The target for Ba2SiO4 (Pnma) is a lattice parameter c of 9.92 Å, within 0.01 Å. The setting to find is the pressure, and PBEsol calculations in the unnamed plane-wave code are used for it. The choice is limited to 0, 1.5, 3 and 6 GPa. Settings in between can't be run.

At 0 GPa, the result is 10.20 Å. So far the result is too high. We know that pressure usually shortens the lattice parameters. That points to 1.5 GPa, which gives 10.11 Å. Going by a straight line through the last two results, the target should be near 4.7 GPa. At 6 GPa, the nearest setting, we get 9.92 Å. Good enough. The search is finished.